### Adjusting shear strain between [100] and [010] to reach a set band gap for BaS2 (C2/c)

Question: at which shear strain between [100] and [010] does the band gap of BaS2 (C2/c) reach 1.468 eV, within 0.005 eV? Answered by calculations with PBE in GPAW. The calculations can be done at 0, +2.25, +4.5 and +6.75 % and at no other settings.

Starting at +2.25 %, the result is 1.503 eV. Too high. One run does not show which way to go, so a second run at 0 %: 1.527 eV. A linear estimate gives about +5.5 %. Run at +4.5 %, nearest possible: 1.471 eV. That meets the target 1.468 eV within tolerance. Search stopped after three runs.